## Identification of a crystal with a given density among crystals that contain platinum

Among 10 crystals that contain platinum, we seek a crystal whose density equals 9.2 g/cm³ to within 0.3 g/cm³. Candidates are calculated one after the other with EAM, using LAMMPS. The following table lists the candidates together with the mean atomic mass of each, already known.

| candidate | structure | mean atomic mass (u) |
|---|---|---|
| FeNi2Pt | Pmmm | 92 |
| FeNi2Pt | R-3m | 92 |
| Cu3Ag2Pt | Cm | 100 |
| Au6Pt6WMo3 | I4mm | 176 |
| FeCoPt2 | Cmmm | 126 |
| Ag3Pt | P2/m | 130 |
| PdPt | Fd-3m | 151 |
| Fe2Co2NiPt | Amm2 | 81 |
| Al2Ni5Pt | R-3m | 68 |
| Al7Pt | Pmmm | 48 |

Within crystals that contain platinum, those with a higher mean atomic mass have in earlier results mostly shown a higher density. The next candidate is chosen with this in mind.

The search begins with Au6Pt6WMo3. Its density is 17.7 g/cm³. The value lies above the target. Choosing a lower mean atomic mass, the next candidate is FeNi2Pt (Pmmm) at 92 u, giving 13.3 g/cm³. Being above the target, the result points to a crystal with a lower mean atomic mass. For Al7Pt, with 48 u, the calculation gives 5.0 g/cm³. By a linear estimate, the target corresponds to a mean atomic mass of about 70 u. The candidate nearest to this, Al2Ni5Pt at 68 u, yields 9.1 g/cm³. The crystal thus meets the target of 9.2 g/cm³, and no further candidate is examined.